Which of 11 crystals of four elements has a minimum direct gap of 3.42 eV, to within 0.20 eV? Calculations with HSE06 in the unnamed code, one candidate at a time, answer this. For the structures, we used geometries relaxed with PBE.

The following table lists the candidates together with their mean atomic mass, known beforehand.

| candidate | structure | mean atomic mass (u) |
|---|---|---|
| Ba2SnPbO6 | Fm-3m | 69.66 |
| ScAl2BiO6 | R3 | 40.39 |
| KTi2BiO6 | P4/mmm | 43.98 |
| CsCuAuCl3 | Ama2 | 83.30 |
| CdPbTeS | R3m | 119.82 |
| ScAlGa6O12 | P1 | 34.11 |
| Ca2GaSbO6 | P4/mmm | 36.76 |
| BaSrTi2O6 | P4mm | 41.67 |
| RbTlSnF6 | P3m1 | 58.06 |
| LiGe2BiO6 | P4/mmm | 45.72 |
| LuScAl2O6 | P-3m1 | 36.99 |

Earlier results for crystals of four elements show that those with a higher mean atomic mass mostly have a smaller minimum direct gap, which guides the choice.

Starting with KTi2BiO6, the result is 3.63 eV. Too high, then, so we look for a higher mean atomic mass and pick LiGe2BiO6 (45.72 u). The result is 3.39 eV. This crystal is the one sought, which ends the search after two runs.